# Setting biaxial strain in the (001) plane to reach a chosen in-plane stress in NbAg (P4/nmm)

The in-plane stress of NbAg (P4/nmm) is to be brought to 1.29 GPa, within 0.20 GPa, by adjusting the biaxial strain in the (001) plane. All runs use PBEsol in GPAW 26.7.0. The runs were restricted to -1, -0.5, +0.5 and +1 %, and no other settings can be evaluated.

A first calculation is made at -1 %, with the result -2.49 GPa.
At this stage the result is too low. It is known that more stretching needs more tensile stress. The search therefore moves to +0.5 %, where the value is 1.21 GPa.
The value is sufficiently close to the target of 1.29 GPa, and the search is complete after two runs.